Calculations with PBEsol in VASP determine the pressure at which the density of Ag2SnPbO4 (P-6m2) comes to 8.266 g/cm³, within 0.040 g/cm³. Settings other than 0, 3, 6, 9 and 12 GPa are not available.

A first run at 0 GPa yields 7.645 g/cm³. So far the value is too low, and pressure raises the density. This points to 3 GPa, which gives 7.876 g/cm³. By a straight line through the last two results, the target lies at about 8.1 GPa. Run at the nearest setting, 9 GPa: 8.274 g/cm³. The target 8.266 g/cm³ is met within the tolerance, which ends the search after three runs.

The table lists every run above in the order in which it was made.

```
pressure (GPa)  density (g/cm³)
0                         7.645
3                         7.876
9                         8.274
```